Among 9 crystals of space group Ccce, the task is to find one with a lattice parameter c of 6.898 Å, within 0.040 Å. Candidates were run with MACE-MPA-0 in MACE, one by one. We already know the mean atomic mass for all candidates, as shown below.

```
candidate	mean atomic mass (u)
Al4Pt	61
CuSb4	110
AuSn4	134
Ag4Au	126
Ag4Pd	108
AuSb4	137
PtSn4	134
AuPb4	205
In4Pd	113
```

Earlier results for crystals of space group Ccce show that those with a higher mean atomic mass mostly have a larger lattice parameter c. This guides the choice of the next candidate. Starting with Ag4Au, the calculated lattice parameter c is 5.493 Å. The result lies below the target. We therefore moved to a higher mean atomic mass and tried AuPb4 (205 u), which gives 6.889 Å. This crystal meets the target of 6.898 Å and is the one we wanted. The search took two runs.